Runs with PBE in VASP 6.6.1 are used to find a crystal with a linear thermal expansion coefficient at 300 K of 19 ×10⁻⁶/K, within 1 ×10⁻⁶/K. There are 11 crystals of two elements to choose from, and they are calculated one at a time.

The table shows the bulk modulus for each candidate. These values were obtained in earlier calculations.

```
candidate            bulk modulus (GPa)
VB2 (P6/mmm)                      284.5
LiAl3 (Cu3Au type)                 64.2
SrO (rock salt)                    85.3
TiC (rock salt)                   250.3
BaB6 (Pm-3m)                      144.8
Na2O (antifluorite)                45.4
AlCo (CsCl type)                  179.5
CaS (rock salt)                    57.5
BN (zinc blende)                  373.5
BP (zinc blende)                  162.1
ZrH2 (I4/mmm)                     132.6
```

Among crystals of two elements, a higher bulk modulus mostly goes with a smaller linear thermal expansion coefficient at 300 K. The search uses this to pick candidates.

The first candidate is BaB6. Its linear thermal expansion coefficient at 300 K comes out as 5 ×10⁻⁶/K.

Too low a value calls for a lower bulk modulus. The next candidate is Na2O, at 45.4 GPa. The result is 28 ×10⁻⁶/K.

The straight line through the last two results points to a bulk modulus of about 84.3 GPa. The next candidate is SrO, at 85.3 GPa. Its value is 14 ×10⁻⁶/K.

A straight line through the last two results puts the target at a bulk modulus of about 71.0 GPa. Among the remaining candidates, LiAl3 comes nearest, at 64.2 GPa. It gives 19 ×10⁻⁶/K.

This is within the tolerance. This crystal is the one sought.